Search for the biaxial strain in the (0001) plane that gives FeNiPt (P3m1) the wanted density of states near the Fermi level

Calculations with LDA (PySCF) were used to establish which biaxial strain in the (0001) plane brings the density of states near the Fermi level of FeNiPt (P3m1) to 0.79 states/eV per atom, with a tolerance of 0.01 states/eV per atom. Prior to computing the properties, each structure was relaxed with PBEsol. Runs are restricted to -2, -1, 0, +1 and +2 %.

At +1 %, the initial value is 0.88 states/eV per atom. To see which way to move from a value that is too high, the setting is changed to +2 %, where the result is 0.91 states/eV per atom. A linear estimate from the last two points puts the target near −2.0 %, so the next run is at −2 %, the closest available setting. It yields 0.79 states/eV per atom. The result meets the target of 0.79 states/eV per atom within the tolerance, which ends the search.

Listed in the following table, in the order in which they were carried out, are all runs described above.

| strain (%) | DOS within 0.2 eV of the Fermi level (states/eV per atom) |
|---|---|
| 1 | 0.88 |
| 2 | 0.91 |
| −2 | 0.79 |